The search looks for the share of Sr replaced by Ca that brings the mean nearest-neighbour distance of Sr6GeSnO2 (P4/mmm) to 2.595 Å within 0.002 Å, using SevenNet-0 calculations in SevenNet 0.13.0. The available settings are 0, 16.7, 66.7, 83.3 and 100 %. Runs at other settings are not possible.

A first run at 16.7 % yields 2.691 Å. The result lies above the target, and a single run gives no direction. The run at 83.3 % gives 2.600 Å.

The last step moved toward the target without reaching it. At 100 %, further on, the result is 2.589 Å. Neither of the neighbouring settings 83.3 % and 100 % gives a result within the tolerance, although 2.595 Å lies between their results. The nearer result is that of 83.3 %, 2.600 Å. The target would be reached at about 91 % on a straight line between them.